Which of 11 crystals of space group R3m that contain tin has a Young's modulus of 159.74 GPa, within 8.00 GPa? The Young's modulus is calculated for one candidate at a time with MACE-MPA-0 in MACE 0.3.16.

Earlier calculations provide the volume per atom for every candidate, as shown below.

| candidate | volume per atom (Å³) |
|---|---|
| Ge2SnPb | 30.3 |
| ZrHf2SnO8 | 11.1 |
| Fe3GeSn | 15.0 |
| Si2Sn3 | 28.8 |
| YNbNi2Sn2 | 19.8 |
| Li4Au2SnPb | 18.1 |
| YVNi2Sn2 | 19.5 |
| MgSnN2 | 14.6 |
| Si5Ge3Sn2 | 23.9 |
| Si4SnC5 | 11.6 |
| ZrHfSn2O6 | 15.2 |

Candidates are selected according to a trend among crystals of space group R3m that contain tin: earlier results show that a larger volume per atom mostly goes with a lower Young's modulus.

Ge2SnPb is taken first and gives 38.21 GPa.

Too low, so the search turns to a smaller volume per atom, choosing YNbNi2Sn2 (19.8 Å³), which gives 154.43 GPa.

This crystal meets the criterion, and the search concludes after two runs.